Suppose we need a crystal with a longitudinal speed of sound of 6.46 km/s, within 0.10 km/s, and we have 9 crystals that contain magnesium to choose from. The longitudinal speed of sound is calculated with PBEsol in GPAW, one candidate at a time.

For each candidate we also know the mean nearest-neighbour distance from previous calculations. These values are collected in the following table.

```
candidate      structure  mean nearest-neighbour distance (Å)
Mg3CdO4            P-43m                                2.012
MgCd2HgSe4         I-42m                                2.597
MgCdSe2            P-4m2                                2.585
MgS             wurtzite                                2.445
CaMgGe      half-Heusler                                2.911
MgF2              rutile                                1.991
MgHg2S3             P3m1                                2.500
MgAgBi      half-Heusler                                2.871
MgGeAsP       I2_12_12_1                                2.418
```

Earlier results for crystals that contain magnesium show that those with a larger mean nearest-neighbour distance mostly have a lower longitudinal speed of sound, and we can use this to guide our choice.

For MgCdSe2, the first candidate, the result is 3.94 km/s.

Since the result is too low, the next candidate should have a smaller mean nearest-neighbour distance. Mg3CdO4, at 2.012 Å, gives 6.41 km/s.

This crystal therefore meets the target of 6.46 km/s within the tolerance, and the search stops after two runs.